# Matching a target maximum zone-centre phonon frequency without LO shift within crystals of three elements

Which of 11 crystals of three elements has a maximum zone-centre phonon frequency without LO shift of 601.8 cm⁻¹, within 20.0 cm⁻¹? The maximum zone-centre phonon frequency without LO shift is calculated for one candidate at a time with rev-vdW-DF2 in CP2K. Earlier calculations provide the bulk modulus for all candidates, shown in the table.

| candidate | bulk modulus (GPa) |
|---|---|
| Al3AsP2 (I-4m2) | 78 |
| Ca3Te2Se (P-6m2) | 43 |
| TiSiC2 (P-6m2) | 162 |
| Si2SnC (Fmm2) | 90 |
| BaAl2Te4 (I422) | 26 |
| PtSnS4 (P3m1) | 43 |
| Ge2SeS (R-3m) | 60 |
| Hf3TiTe8 (R-3m) | 29 |
| Hg2SeS (P-4m2) | 49 |
| Sb2Te2S (R3m) | 44 |
| SrTaO3 (cubic perovskite) | 192 |

Among crystals of three elements, a higher bulk modulus has mostly gone with a higher maximum zone-centre phonon frequency without LO shift in earlier results, and the search uses this as a guide. The search starts with Ge2SeS, whose maximum zone-centre phonon frequency without LO shift comes out as 190.7 cm⁻¹. That is too low, so a crystal with a higher bulk modulus comes next: SrTaO3, whose bulk modulus is 192 GPa. It gives 610.3 cm⁻¹. This is the crystal the search was looking for, found after two runs.